## Finding the shear strain between [0001] and [1-100] at which LiScF4 (R-3m) reaches a target band gap

Using FLEUR MaX-R8.1 with PBE, the search determines the shear strain between [0001] and [1-100] at which the band gap of LiScF4 (R-3m) equals 5.88 eV, within a tolerance of 0.01 eV. Calculations are limited to a fixed set of settings, namely 0, +1.5, +3 and +4.5 %.

Starting at 0 %, the workflow obtains 5.99 eV. With the starting setting at the edge of what is available and its result above the target, the search can only proceed in one direction. It moves to +3 %, where the calculation returns 5.91 eV.

A straight line through the last two runs reaches the target at about +4.1 %. The nearest available setting is +4.5 %, which gives 5.86 eV. Between +3 % and +4.5 %, two neighbouring settings, the result crosses the target of 5.88 eV, although neither run lands within the tolerance. The workflow reports +4.5 % as the closest, with 5.86 eV, and notes that interpolating linearly between the two results gives about +3.9 %.